Among 8 films that contain arsenic, a crystal with an electron affinity of 4.295 eV within 0.040 eV is sought. The candidates are calculated one after another with revPBE in SIESTA 5.4.2. The calculations were carried out on structures that had already been relaxed with PBE.

Values of the band gap are available from earlier calculations for all candidates and are collected in the table below.

| candidate | crystal structure | film | band gap (eV) |
|---|---|---|---|
| Ga2SbAs(11-20) | R3m | 4.2 Å | 1.4 |
| Al4GaAs2P3(100) | Imm2 | 4.0 Å | 2.2 |
| Al4SbAsP2(11-20) | R3m | 10.1 Å | 0.5 |
| AlGa2Sb2As(11-20) | P3m1 | 4.3 Å | 1.5 |
| Al2GaAs3(100) | I-4m2 | 4.1 Å | 1.9 |
| Ga5Sb4As(100) | I-4m2 | 4.3 Å | 0.9 |
| Ga3AsP2(010) | Imm2 | 17.8 Å | 1.1 |
| Ga3Sb2As(11-20) | P3m1 | 6.4 Å | 0.3 |

For films that contain arsenic, it is known from earlier results that the electron affinity is mostly smaller where the band gap is larger. This relation served as a guide in the search.

The first crystal examined is Ga2SbAs(11-20), and its electron affinity is 3.456 eV.

This result is too low, so a crystal with a smaller band gap is taken next: Ga3Sb2As(11-20), with a band gap of 0.3 eV. It gives 4.280 eV.

The target of 4.295 eV is reached within the tolerance, and the search was completed after two runs with this crystal.